### Crystals that contain nitrogen screened by effective hole mass

The aim is to find, among 15 crystals that contain nitrogen, one with an effective hole mass of 0.12 mₑ, within 0.03 mₑ. Candidates are calculated one after another with PBE in VASP 6.6.1. The minimum direct gap of each candidate is known from earlier calculations:

```
candidate   structure  minimum direct gap (eV)
SnH5CI3N2        Amm2                      0.9
In2BN3         Cmc2_1                      1.1
Y6ScInN8         P2/m                      0.5
YAlN2            R-3m                      2.1
SrZn2N2         P-3m1                      0.4
Al7GaN8          P3m1                      3.4
Hf3N4           Fd-3m                      1.1
Li16Nb2N8O        R-3                      3.5
Sc5InN6           R32                      2.0
YSc2GaN4       I4/mmm                      0.5
Sc2Al3GaN6       P4mm                      0.7
Sc3AlGaN5         R3m                      1.6
ZnSiN2           R-3m                      2.7
YInN2          P4/nmm                      0.8
YSc4GaN6           C2                      1.3
```

The search relies on a trend seen in earlier results for crystals that contain nitrogen. Those with a larger minimum direct gap mostly have a larger effective hole mass.

For a start, ZnSiN2 is taken. Its effective hole mass is 0.68 mₑ. That is too high, so the next candidate has a smaller minimum direct gap: Sc5InN6, with 2.0 eV. It gives 0.56 mₑ. The result is above the target. A crystal with a smaller minimum direct gap is next, YSc4GaN6 at 1.3 eV, and it gives 0.39 mₑ. Since the value is too high, SnH5CI3N2 is chosen next for its smaller minimum direct gap, 0.9 eV. It gives 0.13 mₑ. That matches the target of 0.12 mₑ, so this is the crystal sought. The search stops here.